Strain along [110] under uniaxial stress required for a target band gap in BaTiO3 (P4mm)

Calculations with G0W0@PBE in ABINIT were used to find the strain along [110] under uniaxial stress at which the band gap of BaTiO3 (P4mm) came to 3.300 eV, to within 0.010 eV. Structural relaxation had been done beforehand with PBEsol. Runs were available for -2.4, -1.2, 0, +1.2 and +2.4 %, and only for these.

At +1.2 %, the starting point, the result was 3.244 eV.

Since the result was too low and a single run gave no direction, a second run followed at 0 %. The result was 3.299 eV.

The result lay within the tolerance of the target, so no further runs were made.